The task is to find, among 12 sulfur-doped crystals, a crystal whose change in volume per atom is 4.262 % to within 0.200 %. Each candidate is calculated in turn with MACE-MPA-0, using MACE. For every candidate the distance to the site's neighbours is known from earlier calculations, and the table below summarises these values.

\begin{tabular}{lrrr}
\hline
candidate & crystal structure & defect & mean distance to neighbours (Å) \\
\hline
OsSe2 & Pa-3 & S-doped, cell of 24 atoms & 2.4516 \\
Al5GaP6 & C222 & S-doped, cell of 24 atoms & 2.4578 \\
YSc3InN5 & R3m & S-doped, cell of 40 atoms & 2.4565 \\
Hf3CN2 & P-3m1 & S-doped, cell of 24 atoms & 2.4352 \\
Na2HCl & C2/m & S-doped, +0.5\% biaxial strain in the (10-10) plane, cell of 36 atoms & 2.6567 \\
NaLiAsPN4 & I-4 & S-doped, cell of 32 atoms & 2.2128 \\
Ag3BiTe4 & C2/m & S-doped, cell of 24 atoms & 2.8972 \\
Sc2InN3 & Immm & S-doped, +2.4\% biaxial strain in the (001) plane, cell of 30 atoms & 2.4908 \\
CaTa4O11 & P6\_322 & S-doped, cell of 32 atoms & 2.4416 \\
GaAlN2 & P-4m2 & S-doped, cell of 32 atoms & 2.2649 \\
In6SbAs2P3 & P31m & S-doped, cell of 36 atoms & 2.7018 \\
AlGaInP3 & P3m1 & S-doped, cell of 24 atoms & 2.5704 \\
\hline
\end{tabular}

Among sulfur-doped crystals, earlier results show that the change in volume per atom is mostly smaller when the distance to the site's neighbours is larger, which gives us a sensible order in which to test the candidates.

1. The calculation for S-doped Ag3BiTe4, our first candidate, yields −1.597 %.
2. Because the value is below the target, we look for a smaller distance to the site's neighbours and take S-doped CaTa4O11 (2.4416 Å). Its result is 1.815 %.
3. The result lies below the target. Following the rule of thumb, we pick a crystal whose distance to the site's neighbours is smaller, namely S-doped NaLiAsPN4 (2.2128 Å), and obtain 4.197 %.

With this result the search is over, because this crystal is the one being sought.